At what pressure would the mean nearest-neighbour distance of Co3RuSi8 (C2/m) reach 2.3117 Å, within 0.0040 Å? Calculations with PBE in GPAW 26.7.0 were used to find out. Only a fixed set of settings was available for the simulations: 0, 5, 10 and 20 GPa.

Starting at 0 GPa, the calculation returned 2.3311 Å. With the current value too high, the search drew on a basic fact: pressure usually brings the atoms closer together. Following it, the next run was made at 10 GPa and gave 2.2905 Å.

According to a linear estimate from the last two points, the target lay at about 4.8 GPa. The run at 5 GPa, the nearest setting, gave 2.3098 Å. That settled it. The result lay within the tolerance, and three runs had been enough.